We are looking for a crystal among 11 films that contain sulfur whose net spin moment per atom is 0.906 μB to within 0.040 μB. The net spin moment per atom is calculated for one candidate after another, using PBEsol in Quantum ESPRESSO. For each candidate, the mean nearest-neighbour distance is known from previous calculations. These values are collected here.

```
candidate,crystal structure,film,mean nearest-neighbour distance (Å)
MnTeS(100),Pca2_1,5.9 Å,2.36
ZnCoSO(11-20),P3m1,5.2 Å,1.97
Cu3SO2(101),–,"8 Å, S at the surface",1.94
Cr3S4(001),C2/m,10.4 Å,2.27
BaMoS3(10-10),P6_3/mmc,5.8 Å,2.56
Hf2V2SO7(010),–,"13 Å, S at the surface",1.98
Mo3S2O4(111),–,"8 Å, S at the surface",2.16
MnS2(001),Fd-3m,7.0 Å,2.23
MnHgSeS(11-20),P3m1,6.2 Å,2.39
BaFe2S2O(100),Pmmn,3.8 Å,2.04
Cr3Te2S(10-10),–,"10 Å, S at the surface",2.67
```

Earlier results for films that contain sulfur show that those with a larger mean nearest-neighbour distance mostly have a larger net spin moment per atom. We used this to guide our choice of candidates.

We start with Cr3Te2S(10-10). Its net spin moment per atom is 1.908 μB. The result is above the target. Following the rule of thumb, we turn to a smaller mean nearest-neighbour distance and try Cr3S4(001) (2.27 Å), which gives 1.129 μB. A straight line through the last two results puts the target at a mean nearest-neighbour distance of about 2.16 Å. Of the candidates left, Mo3S2O4(111) comes nearest, with 2.16 Å, and it gives 0.204 μB. If the result changes linearly with the mean nearest-neighbour distance through the last two points, the target lies at about 2.24 Å. We therefore take MnS2(001), whose mean nearest-neighbour distance of 2.23 Å is the closest left, and get 0.890 μB. This crystal fulfils the target of 0.906 μB. It is the one we were looking for, found after four runs.